**Matching a set formation energy within crystals that contain indium**

The search covers 13 crystals that contain indium and seeks a formation energy of -0.3574 eV/atom, within 0.0300 eV/atom, using MACE-MPA-0 in MACE for one candidate after another.

Each candidate already has a calculated mean nearest-neighbour distance from earlier work, listed here:

| candidate | mean nearest-neighbour distance (Å) |
|---|---|
| GaInS2 (I222) | 2.5747 |
| YScIn2N4 (I-4m2) | 2.2891 |
| In2Cu (I4/mcm) | 2.8067 |
| LiMg2In2Ir3 (P-4m2) | 2.7561 |
| MgGaInSnN4 (Pm) | 2.0428 |
| Ba2NdIn (Heusler) | 3.7288 |
| Al2GaIn9As12 (Cm) | 2.5990 |
| AlGaIn3As5 (Cm) | 2.5488 |
| InAg (CsCl type) | 3.0227 |
| InCd2SbO2 (I4/mmm) | 2.3771 |
| Ga3InAs2P2 (Cm) | 2.4277 |
| In3Pt2 (P-3m1) | 2.7564 |
| Al5InPN5 (P3m1) | 1.9363 |

For crystals that contain indium, earlier results link a larger mean nearest-neighbour distance to a higher formation energy in most cases. The choice of the next candidate follows this trend.

The first result, for InAg, is 0.0185 eV/atom.

The result exceeds the target. The search moves to a smaller mean nearest-neighbour distance and takes Ga3InAs2P2 (2.4277 Å), which gives -0.3438 eV/atom.

The search ends here, after two runs, with this crystal as the answer.